A search for a target lattice parameter c of ZnCuSn2O4 (P4mm) by adjusting the pressure

At which pressure does the lattice parameter c of ZnCuSn2O4 (P4mm) come to 7.780 Å, within 0.010 Å? This is answered with calculations using PBE+D3(BJ) in VASP 6.6.1. At settings other than 0, 0.5, 1, 1.5 and 2 GPa, no runs could be done.

The search begins at 0 GPa, and the result there is 7.822 Å. Up to this point the value was too high. It is known that pressure usually shortens the lattice parameters, so the search moved to 1 GPa and obtained 7.689 Å. A linear estimate based on the last two runs points to about 0.32 GPa. We therefore run at 0.5 GPa, the closest available setting, and obtain 7.752 Å. No available setting meets the target. The results for 0 GPa and 0.5 GPa enclose 7.780 Å, yet both lie outside the tolerance. Of these, 0.5 GPa comes closest with 7.752 Å. Interpolating in a straight line gives about 0.30 GPa for the setting that would match.

The runs described so far are summarised below in the order in which they were made.

| pressure (GPa) | c (Å) |
|---|---|
| 0 | 7.822 |
| 1 | 7.689 |
| 0.5 | 7.752 |